This search covers 13 crystals of two elements. The target is an effective electron mass of 0.93 mₑ, within 0.03 mₑ, calculated with TPSS in VASP for one candidate at a time.

For each candidate, previous calculations provide the band gap, as shown below.

```
candidate    structure  band gap (eV)
HfO2              Pbca           4.43
HfO2            Pca2_1           4.46
SnO2              Pbca           1.16
Sn3N4            I-43d           0.32
ZnSe       zinc blende           1.46
SnC                R3m           0.57
BAs        zinc blende           1.19
Ga2O3             C2/m           2.25
ZnO           wurtzite           0.77
AlAs       zinc blende           1.54
BN         zinc blende           4.45
CdS        zinc blende           1.24
HfS2            Pca2_1           1.22
```

Among crystals of two elements, a larger band gap has in earlier results mostly gone with a larger effective electron mass. The search makes use of this.

1. For the first candidate, Sn3N4, the effective electron mass is found to be 0.11 mₑ.
2. The result falls short of the target, so the search turns to a larger band gap. With Ga2O3, whose band gap is 2.25 eV, the value is 0.23 mₑ.
3. The value lies below the target. The next candidate has a larger band gap: HfO2 (Pbca), at 4.43 eV, which gives 0.92 mₑ.

This lies within the tolerance of the target, and the crystal is the one looked for. The search ends after three runs.